Screening gold-doped crystals by substitution energy

We search 14 gold-doped crystals for one with a substitution energy of 1.36 eV, within 0.10 eV, and calculate the substitution energy with PET-OMAD-S in UPET 0.3.1 for one candidate at a time.

The candidates and their distances to the site's neighbours, known from earlier calculations, appear in the table.

| candidate | crystal structure | defect | mean distance to neighbours (Å) |
|---|---|---|---|
| Mg2AgPd | Cmmm | Au-doped, +1.2% biaxial strain in the (110) plane, cell of 32 atoms | 3.038 |
| GeTe | R3m | Au-doped, −1.5% biaxial strain in the (0001) plane, cell of 32 atoms | 2.925 |
| ZnS | R3m | Au-doped, cell of 30 atoms | 2.420 |
| Sn4Pb2Te3Se3 | P2/m | Au-doped, cell of 24 atoms | 2.946 |
| Zr3Tl | Pm-3n | Au-doped, cell of 32 atoms | 3.051 |
| ZnSnAs2 | P-4m2 | Au-doped, cell of 32 atoms | 2.491 |
| CuSbS2 | Pnma | Au-doped, cell of 32 atoms | 2.350 |
| NiPdSi2 | P2_1/m | Au-doped, cell of 32 atoms | 2.645 |
| CdZnS2 | P-4m2 | Au-doped, cell of 32 atoms | 2.445 |
| SrGa2CdPd | Cmme | Au-doped, cell of 30 atoms | 2.910 |
| Al2Cu | P-3m1 | Au-doped, +2% biaxial strain in the (0001) plane, cell of 27 atoms | 2.781 |
| NiPt4Si5 | P3m1 | Au-doped, cell of 30 atoms | 2.611 |
| LaZnAgAs2 | P3m1 | Au-doped, cell of 30 atoms | 2.627 |
| CaMg3 | Fm-3m | Au-doped, cell of 32 atoms | 2.989 |

The choice follows a trend from earlier results for gold-doped crystals: where the distance to the site's neighbours is larger, the substitution energy is mostly lower.

Our first calculation, for Au-doped Sn4Pb2Te3Se3, yields a substitution energy of 1.10 eV. To bring the value up, we take Au-doped GeTe, a crystal with a smaller distance to the site's neighbours of 2.925 Å. The result is 0.31 eV. Au-doped GeTe does not follow the rule of thumb: its result moves away from the target. Other factors besides distance to the site's neighbours play a part, and we keep searching. We are below the target and move to a smaller distance to the site's neighbours: Au-doped NiPdSi2, at 2.645 Å, yields 1.29 eV. With this result the crystal matches 1.36 eV, and the search stops after three runs.